The aim is a lattice parameter a of 3.5365 Å for YNbO4 (P-4m2), within 0.0030 Å, and the setting to vary is the pressure. Each run is a PBEsol calculation in VASP 6.6.1. I can only run the calculation at 0, 4, 8 and 12 GPa, so I will restrict the search to these settings.

To start, I take 0 GPa and get 3.5549 Å.

So far the result is too high, and I know that pressure usually shortens the lattice parameters. That points me to 8 GPa. It gives 3.5181 Å.

A straight line through the last two runs reaches the target at about 4.0 GPa. The nearest setting available is 4 GPa, which gives 3.5356 Å.

That is within the tolerance, so I stop here.